Question: which of 10 crystals of space group P3m1 has an elastic constant C12 of 27.8 GPa, within 4.0 GPa? The elastic constant C12 is calculated one candidate at a time with CHGNet 0.3.0 in the chgnet package. Known mean nearest-neighbour distances of the candidates, from earlier calculations:

```
candidate  mean nearest-neighbour distance (Å)
GaInSb2                                   2.74
InAlN2                                    1.97
ZrHfGeO6                                  2.13
FeCuSO                                    2.08
ZnGeN2                                    1.89
MgCd2O3                                   2.11
ZnSiN2                                    1.80
AlInP2                                    2.42
Si2Ge                                     2.39
ZnSnN2                                    2.06
```

Earlier results for crystals of space group P3m1 show that those with a larger mean nearest-neighbour distance mostly have a lower elastic constant C12. This guides the choice of the next candidate. InAlN2 is calculated first and gives 117.0 GPa. Too high. AlInP2, whose mean nearest-neighbour distance is 2.42 Å, is larger in mean nearest-neighbour distance and gives 63.8 GPa. A straight line through the last two results puts the target at a mean nearest-neighbour distance of about 2.72 Å. Nearest remaining: GaInSb2 (2.74 Å), which gives 28.9 GPa. This crystal matches the target within the tolerance, which ends the search after three runs.